Our question is at what share of In replaced by Al the mean nearest-neighbour distance of In2BAs2P (I-4m2) reaches 2.308 Å, allowing a tolerance of 0.005 Å. To answer it, we run calculations with PBE in GPAW 26.7.0. Only 0, 25, 50, 75 and 100 % are available as settings for the runs, and any answer must be chosen from among them.

To get started, we calculate at 0 % and obtain 2.386 Å.

Since the first run sat at the edge of the available settings and its value was too high, all remaining candidates lie on one side. Of these, 50 % comes next, and it gives 2.311 Å. This is close enough to 2.308 Å to count as a match, so no further runs are needed. In total we made two runs.